At which pressure does the mean nearest-neighbour distance of BaSn2PbO6 (Pmm2) come to 2.15 Å, within 0.01 Å? We answer this with calculations using PBE in VASP. The setup permits runs at 0, 4, 8 and 16 GPa. No intermediate or further settings enter the calculation.

At 0 GPa, the first calculation yields 2.21 Å. The current value is too high. Since pressure usually brings the atoms closer together, the search moves to 4 GPa, which gives 2.19 Å. The value moves toward the target but falls short, so we go further, to 8 GPa, and obtain 2.18 Å. Drawing a straight line through the last two results, we expect the target at about 20.0 GPa. The run at 16 GPa, the nearest setting, yields 2.15 Å. This lies within the tolerance, and the search ends after four runs.

The table below lists all runs described above, in the order in which we make them.

```
pressure (GPa)  mean nearest-neighbour distance (Å)
0                                              2.21
4                                              2.19
8                                              2.18
16                                             2.15
```